### AlNiCu2 (R-3m): setting the volume per atom by strain along [0001] under uniaxial stress

The question is which strain along [0001] under uniaxial stress brings the volume per atom of AlNiCu2 (R-3m) to 12.257 Å³, within 0.008 Å³. Calculations with vdW-DF-cx in SIESTA answer it. The available settings are 0, +0.75, +1.5 and +2.25 %. No others can be run.

At 0 %, the first result is 12.094 Å³.

The value so far is too low. It is known that stretching a crystal usually gives it more volume. This points to +1.5 %. The run there gave 12.199 Å³.

The linear estimate from the last two runs is about +2.33 %. The closest setting on offer is +2.25 %. The result is 12.254 Å³.

This is within the tolerance. The search ends.